### Adjusting strain along [1-100] under uniaxial stress to reach a target volume per atom for Sb (R-3m)

PBEsol calculations in the unnamed plane-wave code are used to find the strain along [1-100] under uniaxial stress at which Sb (R-3m) has a volume per atom of 29.764 Å³, to within 0.008 Å³. Calculations can be done at -1, -0.5, 0, +0.5 and +1 % only.

First run at 0 %: 29.814 Å³. So far the result is too high. Because stretching a crystal usually gives it more volume, the search moves to -1 %. The result there is 29.717 Å³.

Drawing a straight line through the last two results gives about -0.52 %. -0.5 % is the nearest setting and yields 29.768 Å³. This meets the target within the tolerance, and no further runs are needed.